Calculations with PBE+D3(BJ), carried out in SIESTA, were used to determine the biaxial strain in the (0001) plane at which the volume per atom of GaN (wurtzite) equals 11.529 Å³ within 0.030 Å³. The search is restricted to the computed settings, namely -1.5, -0.75, 0, +0.75 and +1.5 %.

At 0 %, the initial calculation yields 11.655 Å³. As stretching a crystal usually gives it more volume, and the value obtained so far was too high, the search continued with −0.75 %. The result was 11.522 Å³. This is within the tolerance, and the search ends here. By interpolation between runs, the setting for exactly 11.529 Å³ is about −0.711 %.